To find which of 16 crystals that contain palladium reaches a density of 11.3 g/cm³, to within 0.5 g/cm³, the candidates go through PET-MAD-S 1.6 calculations in UPET one at a time. The following table lists the known mean atomic mass of each candidate.

| candidate | structure | mean atomic mass (u) |
|---|---|---|
| K4PdPt | R-3m | 76 |
| TiPd | R-3m | 77 |
| Pd2NCl | P4_2 | 66 |
| K2PdCl4 | P4/mmm | 47 |
| PdPtGe2 | Pmn2_1 | 112 |
| CdPd2 | cubic Laves | 108 |
| PdPtSi2 | Pmc2_1 | 89 |
| PdPt | P4/mmm | 151 |
| MgPdPt2N3F3 | Pm | 62 |
| InAu8Pd4Bi3 | I4/mmm | 171 |
| PdPt4 | R-3m | 177 |
| Pd2Rh | C2/m | 105 |
| La2Pd3IrSn4 | P4mm | 126 |
| AlPd2Ir2As | P4mm | 117 |
| Pd4SiGe3 | Pm | 84 |
| Ni2Pd7Sn2Sb | P-3m1 | 102 |

The search is guided by earlier results for crystals that contain palladium, in which a higher mean atomic mass usually came with a higher density.

1. First up is PdPtSi2, which gives 9.9 g/cm³.
2. The value falls short, which calls for a higher mean atomic mass. Next comes Ni2Pd7Sn2Sb, with 102 u, and it yields 10.9 g/cm³.

The value lies within the tolerance, which makes this crystal the answer to the search.